Which of 16 crystals that contain cadmium has an elastic constant C44 of 11.67 GPa, within 1.00 GPa? Candidates are calculated one at a time with PBE in the unnamed plane-wave code. The following table gives the formation energy of every candidate. These values come from earlier calculations.

| candidate | formation energy (eV/atom) |
|---|---|
| MgCdSn2O6 (R3) | −1.72 |
| Cd3Hg2Se2S3 (R3m) | −0.45 |
| Zn3Cd2Te3Se2 (R3m) | −0.51 |
| Cd2SnO4 (spinel) | −1.21 |
| YCd4AsO4 (P4/mmm) | −1.24 |
| CdSe (wurtzite) | −0.63 |
| Al2CdS4 (spinel) | −0.97 |
| GaCd3C (Pm-3m) | 0.73 |
| CdTe (wurtzite) | −0.46 |
| Cd3HgSeS3 (P3m1) | −0.52 |
| ZnCdGeSnO6 (R3) | −1.44 |
| In2CdSe4 (I-4) | −0.58 |
| GaInCdSe4 (I-4) | −0.61 |
| Ca2CdHgS4 (P3m1) | −1.14 |
| ZnCdSe2 (R3m) | −0.65 |
| YCd4PO4 (P4/mmm) | −1.23 |

For crystals that contain cadmium, earlier results indicate that the elastic constant C44 is mostly lower when the formation energy is higher. This rule guided the next choice.

1. Starting with Al2CdS4, the calculated elastic constant C44 is 52.93 GPa.
2. The result is too high, so a crystal with a higher formation energy is chosen next: GaCd3C, with 0.73 eV/atom. It gives 12.44 GPa.

With this result the search is complete: this crystal is the one required.